The question here is which biaxial strain in the (001) plane sets the basal-plane Drude plasma energy of TaC (rock salt) to 8.23 eV, within 0.02 eV, and we answer it with PBEsol calculations in the unnamed code. The available settings are -1.6, -0.8, +0.8 and +1.6 %, and no others.

At +1.6 %, the first run yields 8.13 eV. A first result below the target at the outermost setting leaves only one direction open. The search therefore turns to -0.8 % and finds 8.44 eV. Drawing a straight line through the last two results, we expect the target at about +0.83 %. The nearest setting, +0.8 %, yields 8.23 eV. This lies within the tolerance of the target, so the search ends.

All runs discussed above appear below, listed in the order in which they ran.

```
strain (%)	basal-plane Drude plasma energy (eV)
1.6	8.13
-0.8	8.44
0.8	8.23
```